Among 12 films that contain niobium, a crystal with a work function of 4.706 eV within 0.050 eV is sought. The work function is calculated for one candidate at a time, with r2SCAN in VASP 6.6.1. The table below lists the mean nearest-neighbour distance of each candidate, taken from earlier calculations.

```
candidate	crystal structure	film	mean nearest-neighbour distance (Å)
NbAlNi2(110)	Heusler	8.4 Å	2.47
NbMo3(0001)	R-3m	4.6 Å	2.48
NbNi3(100)	Pmmn	6.3 Å	2.49
TiNbAl2Ru(110)	I4mm	8.7 Å	2.59
Ta2NbC3(001)	Cmcm	8.9 Å	2.13
TiNbN2(001)	I4_1/amd	4.3 Å	2.13
Nb2PC(11-20)	P6_3/mmc	8.2 Å	2.24
NbP2(100)	C2/m	7.7 Å	2.38
HfNbO4(100)	P-42_1m	7.2 Å	1.94
TiNbO4(100)	I-4m2	5.9 Å	1.90
NbW(010)	Cmmm	9.1 Å	2.73
NbW3(010)	Cmmm	6.8 Å	2.73
```

Among films that contain niobium, a larger mean nearest-neighbour distance has mostly gone with a larger work function in earlier results. The choice of candidate is guided by this. Calculation of the first candidate, TiNbN2(001), yields 2.699 eV. A larger mean nearest-neighbour distance is sought because the last value is too low. The candidate NbW(010) (2.73 Å) is taken and gives 4.683 eV. The target of 4.706 eV is met, so this is the crystal that was looked for.